### Net spin moment per atom across crystals that contain thallium: finding a suitable candidate

Target: a net spin moment per atom of 1.3 μB, within 0.1 μB. Candidates: 9 crystals that contain thallium. Method: PBE in the unnamed plane-wave code, one crystal per run.

The mean nearest-neighbour distances of the candidates, known from earlier calculations, are as follows:

\begin{tabular}{lrr}
\hline
candidate & structure & mean nearest-neighbour distance (Å) \\
\hline
Mn2GaTlCo4 & R-3m & 2.446 \\
Nd3Tl & Cu3Au type & 3.529 \\
CrTl2Pb2O6 & I4/mmm & 2.238 \\
GaTlCo4Re2 & R-3m & 2.463 \\
DyTlTeSe & R3m & 3.080 \\
GaTlFe2Co4 & R-3m & 2.443 \\
Tl2FePb2O6 & I4/mmm & 2.246 \\
GdTlTeSe & R3m & 3.097 \\
Al2TlCuO4 & P-6m2 & 1.973 \\
\hline
\end{tabular}

Among crystals that contain thallium, a larger mean nearest-neighbour distance has mostly gone with a larger net spin moment per atom in earlier results, and this guides which candidate to try next.

We start with GaTlCo4Re2. It gives 0.5 μB.

That is below the target, so the next candidate should have a larger mean nearest-neighbour distance: DyTlTeSe, whose mean nearest-neighbour distance is 3.080 Å. It gives 1.2 μB.

That result is within the tolerance, so this crystal is the one sought.